The aim of this search is to find the pressure at which the mean nearest-neighbour distance of RbHf2GaO6 (P4/mmm) reaches 2.034 Å, within 0.001 Å. Each run is a PET-MAD-S 1.6 calculation in UPET 0.3.1. Runs are available only at the following settings: 0, 2.5, 5, 7.5 and 10 GPa.

Starting at 2.5 GPa, the calculation returns 2.054 Å. The current result is too high. Since pressure usually brings the atoms closer together, the next setting is chosen on the side that corrects this, which is 5 GPa. It gives 2.047 Å.

From the last two runs, a linear estimate puts the target at about 9.6 GPa. The run is made at 10 GPa, the nearest available setting, and gives 2.033 Å. With 2.033 Å at 10 GPa, the target is met, and the search ends after three runs.